Among 15 crystals of four elements, one with a maximum zone-centre phonon frequency without LO shift of 629.39 cm⁻¹ (tolerance 20.00 cm⁻¹) is sought. Candidates are calculated one after the other with MACE-MPA-0 in MACE 0.3.16. For all candidates, the mean atomic mass is known in advance. The values are as follows.

| candidate | mean atomic mass (u) |
|---|---|
| YSc2InN4 (Pmmm) | 43.7 |
| Ba6GeTeN2 (P-6m2) | 105.2 |
| ZrHfSiC (P4/mmm) | 77.5 |
| Ba2ZrRuO6 (P4/mmm) | 56.3 |
| AlRuBi2O6 (C2/m) | 64.2 |
| AlIn2As2N (P3m1) | 70.1 |
| W2Mo2Si5Ge3 (Amm2) | 76.5 |
| KLaC2O6 (C2/m) | 29.8 |
| Y2HfNbO7 (Cm) | 51.0 |
| GaNiPtRe (F-43m) | 127.4 |
| CdHg2Se2S (Imm2) | 117.3 |
| Zn2Ni3Pd3N2 (P4mm) | 65.4 |
| HfGeN2O (I4mm) | 59.0 |
| Zn8TeSe3S4 (P3m1) | 63.5 |
| LaYSc2O6 (Fm-3m) | 41.4 |

Earlier results for crystals of four elements show that those with a higher mean atomic mass mostly have a lower maximum zone-centre phonon frequency without LO shift. This guides the choice of the next candidate.

We start with W2Mo2Si5Ge3, which gives 380.09 cm⁻¹.

The result lies below the target. We therefore move to a lower mean atomic mass and calculate Ba2ZrRuO6 (56.3 u), which yields 656.82 cm⁻¹.

From a linear estimate through the last two results, the target lies near a mean atomic mass of 58.3 u. The closest remaining candidate is HfGeN2O, at 59.0 u, which gives 800.78 cm⁻¹.

Contrary to the rule of thumb, HfGeN2O lies further from the target than before. So the mean atomic mass does not decide alone, and we go on. Since the value is too high, the next candidate is AlIn2As2N, with a higher mean atomic mass of 70.1 u. Its result is 494.26 cm⁻¹.

Following a straight line through the last two results, the target should lie near a mean atomic mass of 65.2 u. The closest remaining candidate, Zn2Ni3Pd3N2 at 65.4 u, gives 642.95 cm⁻¹.

This is the crystal that was looked for, so the search ends here.